**Target minimum direct gap in crystals of space group R3m**

The question is which of 9 crystals of space group R3m has a minimum direct gap of 2.1 eV, within 0.1 eV. The minimum direct gap is calculated with PBEsol in Quantum ESPRESSO 7.5, one candidate after the other. The structures used here come from an earlier relaxation with PBE. The mean atomic mass is already known for each candidate:

| candidate | mean atomic mass (u) |
|---|---|
| ZnSn3Te3Se | 110.41 |
| Zn5Pb2SeS6 | 72.33 |
| Cd5Te4Se | 115.14 |
| Si9Ge5 | 43.99 |
| AlInAs2 | 72.91 |
| ZnCd3Te3Se | 108.05 |
| Al4AsP3 | 34.47 |
| GaInCdO4 | 51.56 |
| Mg3ZnTe3Se | 75.01 |

Among crystals of space group R3m, a higher mean atomic mass mostly goes with a smaller minimum direct gap. Earlier results show this, and the search uses it.

First we calculate Si9Ge5. The minimum direct gap is 0.8 eV.

Below the target, so we move to a lower mean atomic mass. Al4AsP3 has 34.47 u and gives 2.1 eV.

This is the crystal the search looked for.